This section finds the thickness of a film with (110) faces that gives Li2S (antifluorite) a mean nearest-neighbour distance of 2.4166 Å, within 0.0030 Å. All runs used PBEsol as implemented in VASP 6.6.1. Only 4, 8, 12 and 16 Å are available as settings for the runs.

Starting at 12 Å, we obtain 2.4074 Å.

The value is too low, and one run does not show which way to go. A run at 16 Å gives 2.4180 Å. This is within the tolerance, and the search ends.